There are 11 crystals that contain scandium to choose from. We want one whose mean nearest-neighbour distance is 2.63 Å, to within 0.03 Å. The mean nearest-neighbour distance is calculated for each candidate in turn, with CP2K at the rev-vdW-DF2 level.

Each candidate comes with a known mean atomic mass, shown here.

| candidate | mean atomic mass (u) |
|---|---|
| ScAl (CsCl type) | 35.97 |
| MgSc4ZnSe8 (F-43m) | 64.38 |
| Sc4GeTe7 (P-3m1) | 95.47 |
| NaLiSc2Te4 (P4/mmm) | 78.78 |
| YSc2In2N5 (C2/m) | 47.85 |
| LuScS2 (P4/mmm) | 71.01 |
| ScGaN2 (P4/mmm) | 35.67 |
| ScGe2SbS5 (P3m1) | 52.48 |
| ScZn2Se3F (P-6m2) | 61.66 |
| CsRbNaScF6 (P4/nmm) | 40.03 |
| Sc3InN4 (C2/m) | 38.21 |

We pick candidates using earlier results for crystals that contain scandium. In that group, mean atomic masses and mean nearest-neighbour distances mostly rise together.

We start with ScZn2Se3F. The result is 2.53 Å.

This is too low. So we pick a crystal with a higher mean atomic mass: LuScS2, at 71.01 u. It gives 2.63 Å.

This crystal matches the target within the tolerance. The search is done.